# Share of Si replaced by Ge needed for a chosen mean nearest-neighbour distance in Si3N4 (P6_3/m)

We look for the share of Si replaced by Ge at which Si3N4 (P6_3/m) has a mean nearest-neighbour distance of 1.7718 Å. A deviation of up to 0.0050 Å is accepted. Each run is a PET-OMat-S calculation with UPET. The list of possible settings is fixed: 0, 16.7, 50, 83.3 and 100 %. Runs at other settings are not possible.

At 0 %, the first calculation gives 1.7442 Å.

The opening run used one end of the settings. Its value is below what we want. Only the settings on one side can help now. With 50 %, the result is 1.7715 Å.

That is close enough to 1.7718 Å. We stop after two runs.